# Identifying a crystal with a specified band gap among crystals of three elements

The band gap of 12 crystals of three elements is calculated one candidate after another with r2SCANh in VASP 6.6.1, until one is within 0.100 eV of 2.733 eV. The calculations used crystal structures relaxed with PBEsol. For all candidates the mean atomic mass is known in advance. The values are:

```
candidate         structure  mean atomic mass (u)
Ta2SO4                 C2/m                  65.4
KLiS               P6_3/mmc                  26.0
Ga2InSb3                 R3                 103.3
AlInO3                  R3c                  38.0
NaCoO2                 R-3m                  28.5
SrTeO3               P2_1/m                  52.6
AlIn3N4                P3m1                  53.4
MgTiO3                  R-3                  24.0
HfSiC2                  R3m                  57.6
Al4Sb3As              P-43m                  68.5
TiSiO4                 Cmcm                  23.3
ZrSnO3     cubic perovskite                  51.6
```

Among crystals of three elements, a higher mean atomic mass has mostly gone together with a smaller band gap in earlier results, and the choice was made accordingly.

For the first candidate, Ta2SO4, the result is 0.671 eV.

Because the result is too low, NaCoO2 is calculated next, as its mean atomic mass of 28.5 u is lower. It gives 3.204 eV.

A straight line through the last two results puts the target at a mean atomic mass of about 35.4 u. Of the candidates left, AlInO3 comes nearest, with 38.0 u, and it gives 3.955 eV.

The result for AlInO3 moved away from the target, against the rule of thumb. The mean atomic mass therefore does not determine the result alone. Because the result is too high, HfSiC2 is calculated next, as its mean atomic mass of 57.6 u is higher. It gives 2.077 eV.

A straight line through the last two results puts the target at a mean atomic mass of about 50.8 u. Of the crystals left, ZrSnO3 comes nearest, at 51.6 u, and gives 2.698 eV.

This crystal is therefore the one that was looked for.